In this exercise we ask at which biaxial strain in the (0001) plane the density of states near the Fermi level of ZrMoTeSe3 (P3m1) reaches 0.361 states/eV per atom, within 0.006 states/eV per atom. We answer the question with r2SCAN+rVV10 calculations in VASP 6.6.1. The calculations in this exercise can only be run at the following settings: -2.4, -1.6, -0.8 and 0 %.

As a starting point we take 0 %, and the result is 0.336 states/eV per atom. Run one took an extreme setting and fell short. Settings on one side are all that is left. Trying -1.6 % gives 0.384 states/eV per atom. A linear estimate from the last two runs puts the target at roughly -0.83 %. The nearest setting available is -0.8 %, which gives 0.359 states/eV per atom. This lies within the tolerance of the target, so the search ends here.